Which of the crystals of space group Cm has the wanted density

Using SCAN+rVV10 in VASP 6.6.1, candidates among 8 crystals of space group Cm are calculated one by one until one has a density within 0.1 g/cm³ of 7.4 g/cm³. The table gives the known mean atomic mass of the candidates:

| candidate | mean atomic mass (u) |
|---|---|
| MgAu2SiSe3S | 89.41 |
| Mg4Te3S | 64.01 |
| MgCu2SiSe3S | 56.06 |
| TiS2 | 37.33 |
| Mg2TeS | 52.07 |
| AlGa2InO6 | 37.72 |
| Li2MgSiSe3S | 41.91 |
| Bi2TeSe2 | 140.70 |

For crystals of space group Cm, earlier results suggest that a higher mean atomic mass mostly comes with a higher density. The candidates are picked with this in mind.

1. First comes MgAu2SiSe3S. Its density is 6.5 g/cm³.
2. Too low. Next is Bi2TeSe2, chosen for its higher mean atomic mass of 140.70 u, and it gives 7.5 g/cm³.

Match found. The search is complete after two runs.